Finding the biaxial strain in the (001) plane that gives LuYTa2O8 (C2) a target strain normal to the plane

Using VASP at the PBE level, we searched for the biaxial strain in the (001) plane giving LuYTa2O8 (C2) a strain normal to the plane of -1.93 %, within 0.20 %. Only -2.4, -1.2, +1.2 and +2.4 % can be used as settings for the runs.

We started at +1.2 %, which gives -1.02 %.
So far the result is too high, and a crystal that is stretched in a plane usually gets thinner across it. That points to +2.4 %, which gives -2.04 %.
That falls within the tolerance, which ends the search after two runs.